Runs with PBEsol in GPAW are used to find the biaxial strain in the (0001) plane at which MoN (P6_3/mmc) reaches a strain normal to the plane of 0.59 %. A deviation of up to 0.10 % is accepted. Calculations are available only at -2, -1, +1 and +2 %.

Run 1 is at +2 % and gives -1.06 %. A result that is too low calls for a change of setting. The change is chosen because a crystal that is stretched in a plane usually gets thinner across it. -1 % is taken next. It yields 0.52 %. This value is close enough to the target. The search is complete.